Finding a target effective electron mass among crystals that contain selenium

Among 15 crystals that contain selenium, we want one whose effective electron mass is 0.191 mₑ, within 0.010 mₑ. The effective electron mass is calculated for each candidate in turn, with PBEsol in VASP. For each candidate, the minimum direct gap from earlier calculations is listed below.

```
candidate      structure  minimum direct gap (eV)
Mg7Se2S5           I-4m2                    2.844
Al3CuAs2Se2        P-4m2                    0.927
Zn3Cd5Se7S           R3m                    0.529
CaMgZn2Sn2Se8         C2                    1.306
Mg3CdSe4           P-43m                    1.931
ZnCd2Se3           I-4m2                    0.616
Ca3SeS2            P-3m1                    2.726
Zn2TeSe             P3m1                    0.468
Rb2PbSeSO6          R-3m                    3.157
Zn3Se2S            I-4m2                    1.436
Hg3Pb3TeSe2S3       P31m                    0.570
Be3HgSe2S2          P3m1                    1.359
CaSeO4             F-43m                    2.633
Ge3SnSe8             P-4                    1.329
LiCdAgSiSe4          I-4                    1.214
```

Within crystals that contain selenium, the effective electron mass is mostly larger when the minimum direct gap is larger, based on earlier results. We lean on that here.

1. We start with Be3HgSe2S2. Its effective electron mass is 0.264 mₑ.
2. Since the value is too high, we try Al3CuAs2Se2, which has a smaller minimum direct gap of 0.927 eV. Result: 0.121 mₑ.
3. A linear estimate from the last two points lands at about 1.138 eV for minimum direct gap. The closest remaining candidate is LiCdAgSiSe4 (1.214 eV), which gives 0.159 mₑ.
4. Below target, so on to Ge3SnSe8, where the minimum direct gap is larger (1.329 eV). It gives 0.347 mₑ.
5. The result is above target, so a smaller minimum direct gap is called for. CaMgZn2Sn2Se8 has 1.306 eV and comes out at 0.191 mₑ.

The search is done, since this crystal is the match. Total: five runs.